### Crystals that contain copper screened by formation energy

The aim was to find which of 11 crystals that contain copper had a formation energy of -0.8621 eV/atom, within 0.0600 eV/atom. The formation energy was calculated for one candidate at a time with PBEsol in VASP 6.6.1. Earlier calculations had already given the mean nearest-neighbour distance for every candidate, as shown in the following table.

```
candidate,structure,mean nearest-neighbour distance (Å)
MgZnGaCuS4,I-4,2.313
AlInCu2Sn2O8,C2/m,1.991
CuBiS2,R-3m,2.610
NiCu2Ag,P4mm,2.500
Ta2CoCu,Amm2,2.514
Cu2AgSn2,P3m1,2.633
MnCoCu5Pd,Pmm2,2.518
Cu2H3BrO3,R-3m,1.349
CuSnO2,P4/nmm,2.089
CoCu,P4/nmm,2.429
Ba2FeCuO6,Fm-3m,2.083
```

For crystals that contain copper, earlier results indicated that the formation energy is mostly higher where the mean nearest-neighbour distance is larger. This was used to pick candidates. The search started from Cu2AgSn2, which gave 0.0350 eV/atom. The result was above the target, and the next candidate was chosen with a smaller mean nearest-neighbour distance. This was CuSnO2 (2.089 Å), which gave -0.9148 eV/atom. After two runs, CuSnO2 gave -0.9148 eV/atom, which met the target.